Which of 12 crystals that contain cadmium has a mean nearest-neighbour distance of 2.027 Å, within 0.030 Å? I calculate the mean nearest-neighbour distance one candidate at a time with PBEsol in VASP.

Each candidate's mean atomic mass is known in advance. The table gives it.

| candidate | structure | mean atomic mass (u) |
|---|---|---|
| Cd5SnO6 | P31m | 65 |
| CdSnPbSe3 | I4mm | 113 |
| ZnCdHgSe3 | C222_1 | 103 |
| CdPb4Se5 | I-4m2 | 134 |
| Be2CdTe3 | C222 | 86 |
| Ca3CdPt3Pb | R-3m | 128 |
| NaCdSb | Pnma | 86 |
| Cd2SiO4 | Pbam | 45 |
| Cd2SeS | Pmmn | 84 |
| HfZnCdPd | Pmmm | 116 |
| CdAg2S2 | P-3m1 | 78 |
| Cd2Pb2TeSe2S | P4/mmm | 120 |

Earlier results for crystals that contain cadmium show that those with a higher mean atomic mass mostly have a larger mean nearest-neighbour distance. I use this to guide the choice.

1. The first candidate is Ca3CdPt3Pb, and its mean nearest-neighbour distance comes out as 2.908 Å.
2. Above the target, so the next candidate should have a lower mean atomic mass. Cd5SnO6, at 65 u, gives 2.146 Å.
3. A straight line through the last two results puts the target at a mean atomic mass of about 55 u. Of those left, Cd2SiO4 comes nearest (45 u), and it gives 1.940 Å.

Outcome: no match. By my results and the rule guiding the search, the wanted mean atomic mass lies between 45 u and 65 u. None of the candidates I have not yet tried falls inside those bounds. The closest was Cd2SiO4, at 1.940 Å.